In this example, runs with Stillinger-Weber in LAMMPS are made at different settings of strain along [0001] under uniaxial stress until the transverse strain of Hg2TeS (P3m1) lies within 0.1 % of -0.4 %. For this question, the available settings are -2, -1, +1 and +2 % only.

Starting at +2 %, the calculation gives -0.7 %. The value so far is too low. Since a crystal that is stretched in one direction usually shrinks across it, the next setting is +1 %, which gives -0.4 %. The result lies within the tolerance of the target value, and the search stops after two runs.